The task is to find which of 13 crystals that contain lanthanum has an effective electron mass of 0.606 mₑ, within 0.050 mₑ. The effective electron mass is calculated for one candidate at a time, with PBEsol in SIESTA. A prior relaxation with PBE provided the structures for these calculations. The band gap of each candidate is known from earlier calculations. The table lists these values.

| candidate | structure | band gap (eV) |
|---|---|---|
| LiLaHfTiO6 | F-43m | 2.3 |
| LaYSc2O6 | Pm | 3.2 |
| LaNbO4 | I4_1/a | 4.0 |
| LaAlO3 | R-3c | 3.9 |
| SrLiLaTi3O9 | P3m1 | 2.1 |
| SrLiLaHf3O9 | P3m1 | 3.4 |
| La2ScInO6 | P4/mmm | 2.5 |
| LaLu2YO6 | Pm | 3.4 |
| KLaSn2O6 | Amm2 | 0.8 |
| LaYAl2O6 | Pm | 2.1 |
| LaYGa2O6 | P4/mmm | 2.9 |
| SrLiLaSn3O9 | P3m1 | 0.6 |
| LaYAl2O6 | I-42m | 3.6 |

The choice of candidates is guided by earlier results. For crystals that contain lanthanum, those with a larger band gap mostly have a larger effective electron mass.

A first calculation for LaYAl2O6 (Pm) yields an effective electron mass of 0.481 mₑ.

The target is higher than this. A larger band gap is needed. LiLaHfTiO6, with 2.3 eV, yields 0.599 mₑ.

The target of 0.606 mₑ is reached within the tolerance. This crystal is the answer, found after two runs.